At which thickness of a film with (110) faces does the mean nearest-neighbour distance of Ni (fcc) come to 2.4550 Å within 0.0020 Å? This was determined from a series of MEAM calculations performed with LAMMPS 22 Jul 2025. Runs are available at 3.7, 6.2, 8.7 and 11.2 Å and at no other settings.

We began at 6.2 Å, which yields 2.4405 Å. This is too low, and since a single run does not indicate which direction to take, a second run was performed at 3.7 Å. It gives 2.4114 Å. The last step went in the wrong direction, so the next run was made on the other side, at 8.7 Å. It gives 2.4452 Å. As the value moved towards the target without reaching it, we went on to 11.2 Å, where the result is 2.4542 Å. This lies within the tolerance, and the search ends here.